Setting the volume per atom of InSb (zinc blende) through the isotropic strain

The goal is a volume per atom of 34.0 Å³ for InSb (zinc blende), within 0.1 Å³. We look for the isotropic strain that gives it. The runs use PBE in the unnamed plane-wave code. There are runs at -2.5, -2, -1.5, 0, +1.5, +2.5 and +3 %. Those are the only settings we can use.

Start with −2 %. The value comes out at 34.4 Å³. The value came out too high. What we know is that a stretched lattice has more volume per atom. So −2.5 % is the sensible next step. It gives 33.8 Å³. The search ends without a match. The results for −2.5 % and −2 % lie on either side of 34.0 Å³. These settings are neighbours, and neither is within the tolerance. −2.5 % is closest, with 33.8 Å³. Between them, a straight line crosses the target at about −2.33 %.